I looked for a volume per atom of 11.809 Å³, within 0.300 Å³, among 9 crystals of three elements. Each candidate was calculated in turn, using PBE in VASP. For guidance I used the mean atomic mass, which is known for all of them:

| candidate | mean atomic mass (u) |
|---|---|
| NiIrSi (half-Heusler) | 93 |
| GaAl3As4 (P2/m) | 56 |
| YTiO3 (cubic perovskite) | 37 |
| Al9CuAg2 (P4/mmm) | 44 |
| Mg2ZnO3 (C2/c) | 27 |
| GaPt6Pb (P4/mmm) | 181 |
| TiAgRu2 (I-4m2) | 89 |
| CsFe2Pb9 (P6/mmm) | 176 |
| Zr9Cr4Si (P6_3/mmc) | 76 |

The choice follows a trend seen for crystals of three elements: where the mean atomic mass is higher, the volume per atom is mostly larger too.

The first run was for GaAl3As4. It gave a volume per atom of 18.988 Å³. Too high. Next was Mg2ZnO3, with a lower mean atomic mass of 27 u. The result was 9.789 Å³. The last two results, on a straight line, call for a mean atomic mass near 33 u. Among the remaining crystals, YTiO3 is closest with 37 u. Its result was 11.738 Å³. This one fits, so I stopped here.